**TaFePb2O6 (Pmm2): the strain along [001] under uniaxial stress at which a target maximum atomic spin moment is reached**

It is to be determined at which strain along [001] under uniaxial stress a maximum atomic spin moment of 3.424 μB ± 0.008 μB is obtained for TaFePb2O6 (Pmm2). PBEsol calculations are run in VASP 6.6.1 for this. Only the settings -1, 0, +1 and +2 % can be used for the runs.

The first run is made at 0 %, and 3.283 μB is obtained. This is too low, and with one run it is not yet known which way to go. A second run is made at +2 %, giving 3.421 μB. The result lies close enough to the target, and no further runs are needed. In total, two runs were made.